The aim here is to find which of 13 crystals that contain oxygen has a bulk modulus of 259 GPa within 7 GPa, calculating the bulk modulus with rigid-ion Morse in LAMMPS for one candidate at a time.

The table below lists the volume per atom of each candidate, as known from earlier calculations.

| candidate | structure | volume per atom (Å³) |
|---|---|---|
| CaCr4CoO8 | F-43m | 11.423 |
| ZrTiO4 | R-3m | 10.522 |
| SnSiO4 | F-43m | 22.533 |
| TiZn2SiO6 | P4/mmm | 10.137 |
| TiSi2Ge4SnO16 | Pmm2 | 9.576 |
| TiGeO4 | Cmmm | 9.925 |
| Ba3ZrSn2O9 | P-3m1 | 14.278 |
| MgCr4NiO8 | F-43m | 10.525 |
| TiSiO4 | R-3m | 19.997 |
| MgZn3Sn2O8 | R-3m | 11.328 |
| TiNi2SnO6 | R3 | 10.814 |
| Zr2TiSi3O12 | P2 | 15.637 |
| ScAlO3 | cubic perovskite | 9.956 |

For crystals that contain oxygen, previous results indicate that the bulk modulus is mostly lower when the volume per atom is larger, and the search made use of this.

The search begins with TiSiO4, which gives a bulk modulus of 107 GPa.

Being too low, the result leads to MgCr4NiO8, a candidate with a smaller volume per atom of 10.525 Å³. Its calculation gives 188 GPa.

As the result falls short of the target, TiSi2Ge4SnO16, with a smaller volume per atom of 9.576 Å³, is calculated next and gives 269 GPa.

A linear estimate from the two latest results places the target near a volume per atom of 9.693 Å³, so TiGeO4, whose volume per atom of 9.925 Å³ is the closest among those remaining, is next. It gives 253 GPa.

This is the crystal the search was looking for, so no further candidates were examined.